Which of the crystals that contain gallium has the wanted band gap

Question: which of 9 crystals that contain gallium has a band gap of 0.987 eV, within 0.100 eV? Method: PBEsol in PySCF, one candidate per run. The crystal structures had been relaxed with r2SCAN before these calculations. The mean atomic mass is available for all candidates before the search. The list follows.

| candidate | structure | mean atomic mass (u) |
|---|---|---|
| Ga2CuSbS2 | I-4m2 | 65 |
| YSc4GaN6 | P2/m | 35 |
| GaB3N4 | P-43m | 20 |
| Ga2Cu | P4/mmm | 68 |
| ScAl3Ga2N6 | C2/m | 29 |
| Al3GaIn2N6 | P3m1 | 39 |
| AlGa3In2Sb6 | P3m1 | 100 |
| GaIn4As5 | Cm | 90 |
| Y5GaN6 | P-6m2 | 50 |

The choice is guided by earlier results for crystals that contain gallium. In these, a higher mean atomic mass mostly comes with a smaller band gap.

Starting with Ga2CuSbS2 gives 0.000 eV. This is too low. A crystal with a lower mean atomic mass is next: Y5GaN6, with 50 u. It gives 0.978 eV. The search ends with this crystal, after two runs. Its result is within the tolerance.